At which share of Pt replaced by Pd does the lattice parameter c of PtSi2 (Pnnm) reach 2.86 Å, within 0.01 Å? This is determined here through MACE-MPA-0 calculations in MACE. The runs were restricted to 0, 25, 50, 75 and 100 %, and no other settings can be evaluated.

At 50 %, the initial calculation yields 2.82 Å.
The value falls short of the target, and one run alone does not indicate the direction of change. A second run at 25 % yields 2.86 Å.
This meets the target within the tolerance. The search concludes after two runs.